Which of 15 crystals that contain phosphorus has a band gap of 0.62 eV, within 0.04 eV? To answer this, PBE calculations in FLEUR MaX-R8.1 were run for one candidate at a time. Structure relaxation had been done earlier with LDA. Each candidate's mean atomic mass was available in advance and is tabulated here.

\begin{tabular}{lr}
\hline
candidate & mean atomic mass (u) \\
\hline
MgBe2P2 (P-3m1) & 20.9 \\
PdP2 (C2/c) & 56.1 \\
Al2SbP3 (P3m1) & 44.8 \\
In2AsP (Pmn2\_1) & 83.9 \\
GaB2PN2 (P3m1) & 25.1 \\
Hf2PC (R-3m) & 100.0 \\
CeRu4P12 (Im-3) & 53.9 \\
Ga5PbP4 (R3m) & 68.0 \\
GaIn2P3 (Cm) & 65.4 \\
B2SbP (P-4m2) & 43.6 \\
Ga5InAs3P3 (P3m1) & 65.1 \\
AlInBiP (Pm) & 95.4 \\
In2SbP (Cm) & 95.6 \\
TaNbP2 (Imm2) & 84.0 \\
K4CdP2 (R-3m) & 47.2 \\
\hline
\end{tabular}

Among crystals that contain phosphorus, a higher mean atomic mass had mostly gone with a smaller band gap in earlier results. The search used this as a guide, within crystals that contain phosphorus only. First, TaNbP2 was calculated. Its band gap came out as 0.00 eV. The result lay below the target. The next candidate, B2SbP, had a lower mean atomic mass (43.6 u) and gave 0.55 eV. Since the value fell short of the target, GaB2PN2 was chosen for its lower mean atomic mass of 25.1 u. Its result was 0.63 eV. This crystal met the target, so the search stopped here.